Screening crystals that contain bismuth for a given Young's modulus

Among 9 crystals that contain bismuth, the search looks for a Young's modulus of 116.5 GPa, allowing 3.0 GPa. Each candidate is calculated separately with PBEsol in VASP. The table lists the mean nearest-neighbour distance of every candidate, taken from earlier calculations.

| candidate | mean nearest-neighbour distance (Å) |
|---|---|
| BaMg2Bi2 (P-3m1) | 3.0687 |
| Al2BBiO6 (C2) | 1.6369 |
| PtBi (NiAs type) | 2.8054 |
| NiBi (NiAs type) | 2.6421 |
| PdBi (NiAs type) | 2.8209 |
| K4CdBi2 (R-3m) | 3.2328 |
| Sc3BiO6 (R3) | 2.0920 |
| Ga2BiAs (P3m1) | 2.5339 |
| Sr2CaBi2 (P-3m1) | 3.3314 |

Earlier results for crystals that contain bismuth show that those with a larger mean nearest-neighbour distance mostly have a lower Young's modulus. This guides the choice of candidates.

For BaMg2Bi2, the first candidate, the Young's modulus is 55.7 GPa. Since the value is below the target, the search moves to a smaller mean nearest-neighbour distance. NiBi, at 2.6421 Å, yields 116.3 GPa. This crystal is the one sought, and the search stops after two runs.